**Looking through crystals that contain zirconium for a suitable effective electron mass**

There are 14 crystals that contain zirconium to choose from, and the one wanted has an effective electron mass of 1.298 mₑ, to within 0.030 mₑ. Its effective electron mass is found by calculations with mBJ in VASP, done for one candidate after another. For the relaxation of the crystal structures, PBEsol was used, a different method from the one behind these values.

From previous calculations, the minimum direct gap is known for all of the candidates. These values are collected in the table.

| candidate | structure | minimum direct gap (eV) |
|---|---|---|
| Zr2HfSiO8 | P-4m2 | 3.2 |
| Mg2ZrSnO6 | Fm-3m | 3.2 |
| BaSrZr2O6 | Amm2 | 4.6 |
| ZrHgCO | P3m1 | 2.8 |
| Zr3Hf2O10 | I4/mmm | 4.8 |
| BaZr2PbO6 | Cm | 4.6 |
| ZrSO | P2_13 | 3.8 |
| Zr2SN2 | P-3m1 | 2.3 |
| BaZrAl2O6 | P4/mmm | 3.0 |
| SrZr2PbO6 | I-42m | 4.3 |
| ZrSiGePbO8 | P2 | 2.7 |
| ZrSnO4 | C2 | 4.6 |
| Zr3Hf2O10 | C2/m | 5.0 |
| ZrTeO4 | Cmmm | 2.4 |

Among crystals that contain zirconium, a larger minimum direct gap has mostly been found together with a larger effective electron mass in earlier results, so this helped decide which candidate to try next.

Starting with BaZr2PbO6, the effective electron mass comes out as 0.813 mₑ. The result lies below the target, so Zr3Hf2O10 (C2/m) is tried next, as its minimum direct gap is larger (5.0 eV). It gives 1.287 mₑ. This matches the target of 1.298 mₑ within the tolerance, so the search among the crystals ends here.